The aim here is to find, among 14 crystals of space group R3m that contain arsenic, one with a minimum direct gap of 1.219 eV to within 0.040 eV. Each candidate gets its own PBEsol calculation in the unnamed code, one after the other.

Here is the formation energy of every candidate, as found in earlier calculations.

```
candidate,formation energy (eV/atom)
CaAsCN,-0.26
Al4SbAsP2,-0.37
K4CdAsP,-0.37
Al7Sb6As,-0.15
Al5B2Sb2As5,-0.16
Ga5As3P2,-0.34
Cs4CdAsP,-0.38
GaBAs2,0.04
Al4GaAs5,-0.41
Al3B2AsP4,-0.17
RbLuAsI,-1.19
Rb4CdAsP,-0.35
Al7Sb2As4P,-0.33
Al3GaInAs5,-0.35
```

Among crystals of space group R3m that contain arsenic, a higher formation energy has mostly gone with a smaller minimum direct gap in earlier results, so that is our guide here.

First up is Al7Sb2As4P, with a minimum direct gap of 0.743 eV. The value is too low, so we went for Al4GaAs5, which has a lower formation energy of -0.41 eV/atom. It gives 1.230 eV. This crystal meets the target of 1.219 eV, which completes the search.